**Setting biaxial strain in the (001) plane to reach a chosen density in CuAu3Sn4 (C2/m)**

The density of CuAu3Sn4 (C2/m) is to be brought to 10.364 g/cm³, within 0.020 g/cm³, by adjusting the biaxial strain in the (001) plane. All runs use optB88-vdW in SIESTA 5.4.2. The runs were restricted to -2, -1, 0, +1 and +2 %, and no other settings can be evaluated.

At 0 %, the initial calculation yields 10.230 g/cm³. At this stage the result is too low. It is known that stretching a crystal usually lowers its density. The search therefore moves to -2 %, where the value is 10.373 g/cm³. With this result inside the tolerance, the search stops.